At which thickness of a film with (001) faces does SiGeN2O (P2_1) have an electron affinity of 3.17 eV, within 0.01 eV? This is determined with HSE06 calculations in VASP 6.6.1. Structural relaxation was done separately, with PBEsol, before these runs. Only the following settings are available for runs: 4.8, 9.6, 14.4 and 19.2 Å.

Run 1 is at 4.8 Å: 3.49 eV.
The first run already used a setting at the end of the range, and its value came out too high. That leaves only the settings on one side of it, so the next run uses 14.4 Å. It gives 3.17 eV.
That meets the target within the tolerance. The search stops here after two runs.